Using PBE+D3 in SIESTA, we calculate the minimum direct gap of 14 crystals of three elements one at a time until one comes to 4.955 eV, within 0.200 eV.

Earlier calculations give the following values of formation energy for the candidates.

```
candidate,formation energy (eV/atom)
MgH2O2 (P-3m1),-1.8596
Mg2HgS3 (P6_3mc),-1.2323
SiGeO4 (Cmmm),-2.0788
CaMgF4 (Pmn2_1),-3.8141
Sr3CdF8 (Pm-3m),-3.7127
Bi2SeO2 (R-3m),-0.7333
ZnSnO3 (C2/m),-1.5621
AlGa4N5 (I-4),-0.8805
Mg5ZnS6 (P4/mmm),-1.5202
GaInSe2 (R3m),-0.5762
LiAgO (I4/mmm),-1.0788
In2SeS (P-6m2),-0.6017
CaMgF4 (Cmcm),-3.8005
GaInS2 (R3m),-0.6854
```

In earlier results for crystals of three elements, candidates with a higher formation energy have mostly had a smaller minimum direct gap, which points the search in a useful direction.

1. The first candidate is LiAgO, with a minimum direct gap of 1.720 eV.
2. The value is below the target, so we turn to a crystal with a lower formation energy. For CaMgF4 (Cmcm), at −3.8005 eV/atom, the result is 5.827 eV.
3. That is too high, so next we take a crystal with a higher formation energy: Sr3CdF8, whose formation energy is −3.7127 eV/atom. It gives 4.945 eV.

This result is within the tolerance of the target value, so the search stops, having needed three runs.